### Matching a target work function within a set of films with (001) faces that contain silicon

Among 15 films with (001) faces that contain silicon, we look for one whose work function comes to 4.247 eV, with a tolerance of 0.050 eV. We compute the work function candidate by candidate, using PBEsol in VASP. Each candidate's mean nearest-neighbour distance is known from earlier calculations. The values are as follows.

```
candidate	crystal structure	film	mean nearest-neighbour distance (Å)
Co2SiGe(001)	P2_1	17.9 Å	2.30
PdSi(001)	Pmmn	15.0 Å	2.44
CoNi3Si4(001)	–	11 Å, Co at the surface	2.25
YbSi(001)	Cmcm	7.7 Å	2.71
LaSi(001)	Pnma	12.0 Å	2.76
Zr2PtSi(001)	–	8 Å, Si at the surface	2.69
CoReSi2(001)	P2_1	14.0 Å	2.33
Fe3RuSi4(001)	–	9 Å, Ru at the surface	2.29
CoNi2Si6(001)	Immm	5.7 Å	2.30
WMo2Si6(001)	Immm	9.6 Å	2.55
TiTaSi4(001)	P2/c	4.1 Å	2.44
TaSi2(001)	I4/mmm	16.3 Å	2.60
NbPdSi(001)	Pnma	3.7 Å	2.45
Ni3PtSi4(001)	–	11 Å, Pt at the surface	2.28
ZrSi2(001)	Cmcm	7.3 Å	2.51
```

The choice follows a trend from earlier results. In films with (001) faces that contain silicon, the work function is mostly smaller when the mean nearest-neighbour distance is larger. We begin the search with Co2SiGe(001). Its work function comes out as 4.604 eV. With the result above the target, we turn to a larger mean nearest-neighbour distance. The candidate PdSi(001) has a mean nearest-neighbour distance of 2.44 Å and gives 4.226 eV. The search stops here, after two runs, because this crystal meets the target closely enough.